For Ge7Sn (P3m1), we look for the biaxial strain in the (0001) plane that brings the volume per atom to 24.8 Å³, allowing a deviation of 0.1 Å³, and we do so by running PBEsol calculations in VASP 6.6.1. In answering this, we are restricted to the settings at which a run can be made, namely -1.5, 0, +1.5 and +3 %.

Our first run is made at 0 % and returns 24.2 Å³. To correct a value that is too low, we use the fact that stretching a crystal usually gives it more volume. It points to +3 % as the next setting, for which we find 25.4 Å³.

The straight line through the two most recent runs crosses the target at about +1.5 %. Taking the closest available setting, +1.5 %, we find 24.8 Å³. That falls within the tolerance, so no further runs are needed, and the search is complete after three runs.